## Strain along [0001] under uniaxial stress as a route to a target uniaxial stress in MoC (WC type)

Which strain along [0001] under uniaxial stress gives MoC (WC type) a uniaxial stress of -9.116 GPa, within 0.900 GPa, is determined here by calculations with LDA in GPAW 26.7.0. Runs could be performed at -1, -0.5, +0.5 and +1 % and at no other settings.

A first calculation at -0.5 % gives -4.298 GPa. Here the value was too high, and more stretching needs more tensile stress. The next setting chosen on that basis was -1 %, giving -8.701 GPa. Since this is within the tolerance of the target value, the search was complete after two runs.